This section searches 9 crystals of space group I4_1/amd for one with an effective hole mass of 0.41 mₑ, within 0.08 mₑ, calculating one candidate at a time with PBE in Quantum ESPRESSO.

Listed below is the minimum direct gap for each candidate, as found in earlier calculations.

| candidate | minimum direct gap (eV) |
|---|---|
| TiCO4 | 2.2 |
| AgReS4 | 1.3 |
| YInN2 | 1.3 |
| YGaN2 | 1.7 |
| BaCu2O2 | 1.4 |
| YTaO4 | 4.4 |
| YAlN2 | 1.2 |
| BiVO4 | 2.7 |
| ZrSiO4 | 4.8 |

Among crystals of space group I4_1/amd, a larger minimum direct gap has mostly gone with a larger effective hole mass in earlier results, and the search uses this as a guide.

The search begins with YGaN2, which gives 0.53 mₑ. With the value above the target, AgReS4 is tried next for its smaller minimum direct gap of 1.3 eV. The result is 1.97 mₑ. Against the rule of thumb, AgReS4 moved the result away from the target. Clearly the minimum direct gap is not the only factor, and the search goes on. The next candidate, YAlN2, has a smaller minimum direct gap (1.2 eV), as the last result was too high. It gives 0.43 mₑ. That is close enough to 0.41 mₑ, so the search stops after three runs.